Which strain along [010] under uniaxial stress gives Mg10AlAs (Amm2) the right mean nearest-neighbour distance

So, for Mg10AlAs (Amm2): which strain along [010] under uniaxial stress brings its mean nearest-neighbour distance to 3.0538 Å, to within 0.0009 Å? We'll work it out with MACE-MPA-0, using MACE. The runs are limited to -2.4, -1.2, 0, +1.2 and +2.4 %, with nothing in between.

The first run, at +2.4 %, gives 3.0486 Å.

Too low on the first try, and that was at the end of the range, so there is nothing further in that direction. We go to +1.2 %, which comes out at 3.0539 Å.

This result meets the target within the tolerance, and with two runs made, we're finished.